At which share of Li replaced by Cd does the density of Li (fcc) reach 0.7 g/cm³, within 0.4 g/cm³? Calculations with PBE in VASP 6.6.1 answer this. The choice is limited to 0, 25, 50, 75 and 100 %, since runs are possible only there.

The first result, at 25 %, is 3.0 g/cm³. The result lies above the target, and one run cannot tell which way to move. Trying 75 % gives 6.8 g/cm³.

Reversing direction, a run at 0 % gives 0.6 g/cm³. The result is within the tolerance, and no further run is needed. By interpolation, the value 0.7 g/cm³ itself lies at about 1.0 %.